## Search among crystals that contain chlorine for a given density

This section looks among 11 crystals that contain chlorine for one whose density lies within 0.1 g/cm³ of 2.4 g/cm³. Each candidate was calculated in turn with PBE+D4 in CP2K.

The candidates and their known mean atomic masses are as follows.

```
candidate	mean atomic mass (u)
BaCl2 (P-62m)	69.41
Mg2PCl (P-6m2)	28.76
BaSr2Cl6 (P-6)	58.36
NaLiAg8Cl10 (P-1)	62.37
Cs3Sb2Cl9 (P-3m1)	68.66
Ca4Cd4As3PCl4 (P-6m2)	62.97
LiAgCl3 (R3c)	44.23
AlCuCl4 (P2/m)	38.72
Hg2PCl (P3m1)	116.90
MgCl2 (CdI2 type)	31.74
CaCl2 (fluorite)	36.99
```

For crystals that contain chlorine, earlier results indicate that the density is mostly higher where the mean atomic mass is higher. I chose the candidates accordingly. I began with LiAgCl3, which gave 3.5 g/cm³. This is too high, so I turned to a crystal with a lower mean atomic mass: MgCl2, whose mean atomic mass is 31.74 u. It gave 2.4 g/cm³. That places the crystal within the tolerance, and the search among the candidates ended there.